A search was made for the biaxial strain in the (110) plane that brought the band gap of LiCl (rock salt) to 6.149 eV, within 0.020 eV, using calculations with PBEsol in FLEUR. Runs were possible only at the following settings: 0, +0.8, +1.6 and +2.4 %.

The search began at +2.4 %, where the result was 6.045 eV. Because the opening run sat at an extreme of the range and its result fell short of the target, the search continued from the one side left open. Setting +0.8 % was tried next and yielded 6.256 eV.

A linear estimate put the target at approximately +1.61 %. The closest setting that could be used was +1.6 %, where the result was 6.151 eV. This met the target of 6.149 eV within the tolerance, and no further runs were made.